Which of these 8 crystals that contain aluminium reaches a volume per atom of 19.45 Å³, within 0.50 Å³? We find out by running AM05 in SIESTA on one candidate after another. The mean atomic mass is already known for every candidate, as listed below.

\begin{tabular}{lrr}
\hline
candidate & structure & mean atomic mass (u) \\
\hline
AlGaCo2 & P4/mmm & 54 \\
Al3SbP2 & P3m1 & 44 \\
Al2Cu3Ag3 & Pmm2 & 71 \\
Al2In3Sb5 & I-4m2 & 101 \\
ScAlBi2O6 & P-6m2 & 59 \\
TaAl2 & fluorite & 78 \\
ScAlIn2O6 & P-6m2 & 40 \\
AlGa2InO6 & R3 & 38 \\
\hline
\end{tabular}

Among crystals that contain aluminium, a higher mean atomic mass mostly goes with a larger volume per atom, according to earlier results. That helps us pick the next candidate.

Our first calculation, for ScAlBi2O6, gives 13.92 Å³.

Too low, so we move to a higher mean atomic mass and try TaAl2 (78 u), which gives 19.75 Å³.

That matches 19.45 Å³ within the tolerance, so this crystal is our answer.